**Searching crystals of space group Pm for a target Debye temperature**

We search 11 crystals of space group Pm for a Debye temperature of 323 K, with a tolerance of 9 K, calculating one candidate at a time with SevenNet-l3i5 in SevenNet. Earlier calculations have already provided the mean nearest-neighbour distance for all the candidates, which are listed here.

```
candidate      mean nearest-neighbour distance (Å)
TiNi2IrSi4                                  2.4193
Al5GaSb3As3                                 2.5643
NiPd3Ir2Si3                                 2.3896
FeCoNi2B4                                   1.9561
Zn6WMoN8                                    1.9474
Cu2AgGe                                     2.5751
Ga3In3Te5Se                                 2.9493
Ni3RuSi4                                    2.3199
NiPt4WMoSi5                                 2.4318
Al2GaIn5Sb5P3                               2.5977
Si3Ge11Sn2                                  2.4828
```

To guide the choice, we rely on earlier results for crystals of space group Pm: where the mean nearest-neighbour distance is larger, the Debye temperature is mostly lower.

The search begins with NiPt4WMoSi5, for which the result is 273 K. The value lies below the target, and the next choice is therefore Ni3RuSi4, with a smaller mean nearest-neighbour distance of 2.3199 Å. Its result is 421 K. From a straight line through the two most recent results, we need a mean nearest-neighbour distance of about 2.3940 Å. NiPd3Ir2Si3, with 2.3896 Å, is the closest of the remaining candidates and gives 280 K. After three runs, the search stops without a match. Judging by the results so far and the rule that guided the search, the crystal we want should have a mean nearest-neighbour distance between 2.3199 Å and 2.3896 Å, but none of the untried candidates falls in that range. The closest result was that of NiPd3Ir2Si3, at 280 K.